# Screening crystals of space group P2 for a chosen formation energy

Which of 8 crystals of space group P2 reaches a formation energy of -3.28 eV/atom, within 0.07 eV/atom? Each candidate is calculated in turn with LDA in GPAW. The following table gives, for each candidate, the volume per atom obtained in earlier calculations.

| candidate | volume per atom (Å³) |
|---|---|
| SiSnCO6 | 12.46 |
| HfTi2VO8 | 11.51 |
| SiSnPbO6 | 19.09 |
| HfSiSnO6 | 19.56 |
| YScTa2O8 | 11.46 |
| GaSiGe2 | 17.11 |
| SiGeSnO6 | 16.95 |
| Sc2TaNbO8 | 11.14 |

In crystals of space group P2, as earlier results show, the formation energy mostly rises with the volume per atom, being higher where the volume per atom is larger, and the choice follows this. For GaSiGe2, the first candidate, the formation energy comes out as 0.18 eV/atom. Too high. Moving to a smaller volume per atom, the next candidate is Sc2TaNbO8 (11.14 Å³), which gives -3.54 eV/atom. A straight line through the last two results puts the target at a volume per atom of about 11.56 Å³. Of the crystals left, HfTi2VO8 comes nearest, at 11.51 Å³, and gives -3.27 eV/atom. This crystal matches the target, and the search ends here.